### Crystals that contain carbon screened for a given Young's modulus

Among 13 crystals that contain carbon, one with a Young's modulus of 385.90 GPa ± 10.00 GPa is to be found. SevenNet-l3i5 calculations in SevenNet are made for one candidate at a time.

From earlier calculations, the following values of volume per atom are available for the candidates:

| candidate | structure | volume per atom (Å³) |
|---|---|---|
| Hf2Ti2CN3 | R-3m | 10.9 |
| TiMo2C3 | P-6m2 | 10.4 |
| TiNb2CN2 | P3m1 | 10.7 |
| Ti2VCN2 | P3m1 | 9.4 |
| Si2CSO | Cc | 16.4 |
| Hf3CN2 | Immm | 12.0 |
| Si4SnC5 | I-4 | 11.5 |
| Hf2CO | R-3m | 12.5 |
| ZrSi7C8 | R3m | 11.2 |
| ZrAlWC | P-3m1 | 15.5 |
| Ti3V3Al2C4 | P-3m1 | 12.0 |
| HfTaC2 | P4/mmm | 11.8 |
| Nb2WCN2 | Amm2 | 11.0 |

Among crystals that contain carbon, a larger volume per atom has mostly been found together with a lower Young's modulus in earlier results. The choice of the next candidate was guided by this.

The first candidate is Si2CSO, for which 100.01 GPa is obtained. Since the value is too low, a smaller volume per atom is looked for. Nb2WCN2 (11.0 Å³) is chosen and gives 313.46 GPa. The result is below the target. Ti2VCN2, whose volume per atom is smaller (9.4 Å³), is calculated next, and 379.31 GPa is obtained. This crystal is therefore the one that was sought, and the search ends after three runs.